Which of 8 films that contain tantalum reaches a surface energy of 2.0 J/m², within 0.1 J/m²? We compute candidates one by one using r2SCAN+D3(BJ) in the unnamed plane-wave code.

Below, the table gives each candidate with its mean nearest-neighbour distance from earlier calculations.

| candidate | crystal structure | film | mean nearest-neighbour distance (Å) |
|---|---|---|---|
| TaNbC2(110) | P4/mmm | 6.7 Å | 2.156 |
| ScZrTaO6(100) | P4_2nm | 4.8 Å | 1.915 |
| LiTaO3(11-20) | R3c | 5.1 Å | 1.859 |
| ScTaO4(010) | P2/c | 11.3 Å | 1.927 |
| LiZrTa(10-10) | P6_3/mmc | 16.5 Å | 2.636 |
| HfTaNbC3(010) | Imm2 | 9.0 Å | 2.165 |
| TaC(110) | rock salt | 14.1 Å | 2.174 |
| YTaO4(010) | P2/c | 11.1 Å | 1.953 |

Earlier results for films that contain tantalum show that those with a larger mean nearest-neighbour distance mostly have a higher surface energy. This guides the choice of candidates.

1. The calculation for YTaO4(010), our first pick, gives 1.0 J/m².
2. Too low. We pick TaC(110) with a larger mean nearest-neighbour distance of 2.174 Å and obtain 3.9 J/m².
3. Above target, so a smaller mean nearest-neighbour distance is next: TaNbC2(110) (2.156 Å) gives 2.0 J/m².

That settles it. This crystal is the one sought, found after three runs.